This section locates, by PBEsol calculations in the unnamed code, the share of Fe replaced by Mn for which the density of states near the Fermi level of Fe (bcc) equals 0.96 states/eV per atom within 0.05 states/eV per atom. Calculations are available only at 0, 25, 50 and 100 %.

A first run at 25 % returns 1.20 states/eV per atom.

Since the result exceeds the target and the direction of change is not yet known, a second run follows at 100 %, yielding 1.97 states/eV per atom.

A straight line through the last two runs reaches the target at about 2 %. The nearest available setting, 0 %, gives 0.94 states/eV per atom.

With this, the search for 0.96 states/eV per atom is complete after three runs.